The task: find one of 10 crystals that contain tellurium whose effective hole mass is 1.81 mₑ, within 0.06 mₑ. We calculate candidates one by one with PBEsol in CP2K 2026.2. Earlier work gives us the band gap for all candidates. The table collects them.

<table>
<tr><th>candidate</th><th>structure</th><th>band gap (eV)</th></tr>
<tr><td>BaCuTeF</td><td>P4/nmm</td><td>0.754</td></tr>
<tr><td>AlGaAg2Te4</td><td>I-4</td><td>0.532</td></tr>
<tr><td>Ba2CdHgTe4</td><td>Pmn2_1</td><td>0.883</td></tr>
<tr><td>NaMgCuTe2</td><td>P-4m2</td><td>0.811</td></tr>
<tr><td>KTeCN</td><td>Pbcm</td><td>2.582</td></tr>
<tr><td>KCuTe</td><td>P4/nmm</td><td>0.564</td></tr>
<tr><td>LiSbTe2</td><td>Fd-3m</td><td>0.688</td></tr>
<tr><td>MnCdTe2</td><td>P3m1</td><td>0.481</td></tr>
<tr><td>TeSeO6</td><td>R-3</td><td>0.707</td></tr>
<tr><td>Ca4Te3Se</td><td>Pm-3m</td><td>1.564</td></tr>
</table>

Earlier results for crystals that contain tellurium show that those with a larger band gap mostly have a larger effective hole mass. We use this to guide the choice.

AlGaAg2Te4 goes first. It gives 0.14 mₑ. This is too low. So we pick a crystal with a larger band gap: Ca4Te3Se, with 1.564 eV. It gives 0.28 mₑ. We need a higher value, so we move to a larger band gap. KTeCN has 2.582 eV and gives 1.78 mₑ. This is within the tolerance of the target, and the search stops after three runs.